A crystal with a band gap of 0.20 eV, within 0.03 eV, is sought among 8 crystals that contain gallium. One candidate at a time is calculated with PBE+D3 in CP2K 2026.2. All crystal structures had previously been relaxed using PBEsol. The candidates and their known mean atomic masses are listed below.

| candidate | mean atomic mass (u) |
|---|---|
| Ga2InN3 (C222) | 49.38 |
| GaInBiSb (P3m1) | 128.82 |
| GaIn5As2P4 (P1) | 76.46 |
| Ga4InSb3As2 (R3m) | 90.88 |
| GaAlSb2 (P-4m2) | 85.06 |
| Ga2S3 (R-3c) | 47.13 |
| Ga3AlN4 (Pm) | 36.52 |
| Ba2Ga2HgO6 (R-3m) | 64.61 |

Earlier results are available for crystals that contain gallium. They show that the band gap mostly falls as the mean atomic mass rises, so a higher mean atomic mass points to a smaller band gap. This guides the selection.

1. The first candidate is Ba2Ga2HgO6, with a band gap of 0.72 eV.
2. Too high a result calls for a higher mean atomic mass. The candidate GaAlSb2, at 85.06 u, gives 0.70 eV.
3. Since the value is too high, Ga4InSb3As2 is taken next for its higher mean atomic mass of 90.88 u. The result is 0.00 eV.

By the search rule and the results so far, the wanted crystal should have a mean atomic mass from 85.06 u to 90.88 u. Among the untried candidates, none has a mean atomic mass in this range. The search therefore ends here. The closest result is 0.00 eV, obtained for Ga4InSb3As2.